This search looks for the share of Te replaced by S that gives GeSnTeSe (Amm2) a lattice parameter a of 5.8580 Å, within 0.0100 Å. All runs use PBEsol in VASP. The available settings are 0, 33.3, 66.7 and 100 %, and no others can be run.

Our first run is at 66.7 %, with a result of 5.7868 Å. The value is too low, but one run does not show the direction. We try 33.3 % next and get 5.8593 Å. This is close enough to the target of 5.8580 Å, which ends the search after two runs.